For BaPb3 (R-3m), which share of Pb replaced by Ge gives a volume per atom of 27.690 Å³? A result within 0.400 Å³ counts. We find out with r2SCAN in VASP. Only a fixed set of settings can be run: 0, 22.2, 66.7, 77.8 and 100 %.

Our first setting is 0 %. It gives 34.319 Å³. Since the first setting was at the end of the list and gave a value that is too high, the remaining settings all lie on one side. We take 22.2 %. The result is 32.526 Å³. Draw a straight line through the last two results. It hits the target near 82 %. We run at 77.8 %, the closest setting we have, and get 27.514 Å³. The search ends here, after three runs, since this result meets the target within the tolerance.